## Search among crystals that contain lead for a target effective electron mass

Calculations with PBE in VASP are run on 10 crystals that contain lead, one after the other, until one has an effective electron mass of 0.28 mₑ within 0.02 mₑ. The band gap of each candidate is known from earlier calculations:

```json
[
  {"candidate": "ZrAg2PbTe4", "structure": "Cmm2", "band gap (eV)": 1.0},
  {"candidate": "SnPb3Te4", "structure": "P4/mmm", "band gap (eV)": 0.4},
  {"candidate": "Sr2SnPbO6", "structure": "C2/m", "band gap (eV)": 0.9},
  {"candidate": "Si2PbN4", "structure": "I-42d", "band gap (eV)": 0.8},
  {"candidate": "Zn3Cd2PbSe6", "structure": "Cm", "band gap (eV)": 1.2},
  {"candidate": "CaTiSnPbO6", "structure": "F-43m", "band gap (eV)": 2.9},
  {"candidate": "YPb2BiO6", "structure": "Fm-3m", "band gap (eV)": 1.9},
  {"candidate": "Zr2SnPb3O9", "structure": "Amm2", "band gap (eV)": 2.8},
  {"candidate": "SrMgNb2Pb2O9", "structure": "P-3m1", "band gap (eV)": 2.8},
  {"candidate": "ZrHfPb2O6", "structure": "Amm2", "band gap (eV)": 2.7}
]
```

The choice is guided by earlier results for crystals that contain lead. In these, the effective electron mass is mostly larger where the band gap is larger.

ZrAg2PbTe4 is calculated first. The effective electron mass is 1.61 mₑ. The result exceeds the target. We move to SnPb3Te4, with a smaller band gap of 0.4 eV, and get 0.13 mₑ. Too low. Next is Si2PbN4, whose band gap is larger at 0.8 eV. The result is 0.27 mₑ. This crystal matches the target. No further candidates are needed.